Target effective electron mass in crystals of space group I-42d that contain sulfur: candidate search

The question is which of 10 crystals of space group I-42d that contain sulfur reaches an effective electron mass of 0.20 mₑ within 0.01 mₑ. Calculations with HSE06 in VASP 6.6.1 address one candidate at a time. Minimum direct gap from earlier calculations, by candidate:

| candidate | minimum direct gap (eV) |
|---|---|
| ZnBeS2 | 4.2 |
| KGaS2 | 3.8 |
| SiS2 | 4.4 |
| GeS2 | 3.9 |
| NaInS2 | 3.1 |
| AgGaS2 | 2.3 |
| NaGaS2 | 3.8 |
| SnS2 | 3.1 |
| GaCuS2 | 2.2 |
| AlAgS2 | 3.2 |

The choice relies on earlier results for crystals of space group I-42d that contain sulfur: where the minimum direct gap is larger, the effective electron mass is mostly larger.

AlAgS2 is calculated first: 0.24 mₑ.

Above target. NaInS2, whose minimum direct gap is smaller at 3.1 eV, gives 0.30 mₑ.

The value for NaInS2 departs from the target, against expectation from minimum direct gap. Other factors matter. The search continues. A candidate with a smaller minimum direct gap should bring the value down. The next one is AgGaS2, whose minimum direct gap is 2.3 eV, and it gives 0.19 mₑ.

With a target of 0.20 mₑ, this crystal meets the criterion, and no further crystals are needed.